This search looks for the biaxial strain in the (001) plane at which AlRu (CsCl type) has a density of 8.316 g/cm³, within 0.010 g/cm³. Each run uses PBEsol in VASP 6.6.1. Runs are available only at -3, -2, -1 and 0 %.

At 0 %, the first run gives 8.066 g/cm³.

So far the result is too low. Because stretching a crystal usually lowers its density, the search moved to -2 %. That run gave 8.235 g/cm³.

From a straight line through the last two runs, the target lies at about -3.0 %. At -3 %, the nearest setting, the result is 8.316 g/cm³.

The target of 8.316 g/cm³ is reached within the tolerance. The search ends here after three runs.